Here the goal is a Debye temperature of 238.21 K, to within 40.00 K, and the candidates are 14 crystals of two elements. Using r2SCAN in VASP, we calculate them one at a time.

We can start from earlier results, which give the following values of mean nearest-neighbour distance for the candidates.

| candidate | mean nearest-neighbour distance (Å) |
|---|---|
| PtW3 (Pm-3n) | 2.581 |
| TlAs (zinc blende) | 2.713 |
| CaCl2 (fluorite) | 2.903 |
| InPd (CsCl type) | 2.834 |
| AlMo (Cmmm) | 2.693 |
| SiC (P6_3mc) | 1.884 |
| PdSe2 (Pa-3) | 2.468 |
| WO3 (P6/mmm) | 1.906 |
| TaW (CsCl type) | 2.797 |
| CoSe (rock salt) | 2.456 |
| BN (wurtzite) | 1.562 |
| SiGe (P-3m1) | 2.396 |
| SiPb3 (P-4m2) | 2.809 |
| TiAs (rock salt) | 2.588 |

The choice is guided by a pattern seen earlier in crystals of two elements. Those whose mean nearest-neighbour distance is larger mostly have a lower Debye temperature.

1. WO3 goes first, and its Debye temperature comes out at 581.65 K.
2. That is too high, so the next pick has a larger mean nearest-neighbour distance: SiGe, at 2.396 Å. It gives 474.66 K.
3. The value lies above the target. A crystal with a larger mean nearest-neighbour distance should help, so TiAs (2.588 Å) is next, giving 443.67 K.
4. The result is above the target, so we turn to a crystal with a larger mean nearest-neighbour distance, namely TaW (2.797 Å), which gives 250.73 K.

That matches the target of 238.21 K, so this crystal is the one the search was after.